### Adjusting the thickness of a film with (0001) faces to reach a set mean nearest-neighbour distance in ScInO3 (R-3)

We sought the thickness of a film with (0001) faces at which the mean nearest-neighbour distance of ScInO3 (R-3) reaches 2.038 Å to within 0.001 Å, using LDA calculations in the unnamed plane-wave code. Runs are available at 4.7, 9.5, 14.2 and 18.9 Å and at no other settings.

The first calculation, at 18.9 Å, gave 2.044 Å. An extreme setting was used for the first run, and its value exceeded the target. The remaining candidates therefore all lay to one side of it. Moving to 14.2 Å gave 2.041 Å.

The change was in the correct direction but insufficient, and we therefore proceeded to 9.5 Å, which yielded 2.038 Å. With this value inside the tolerance, the search was concluded.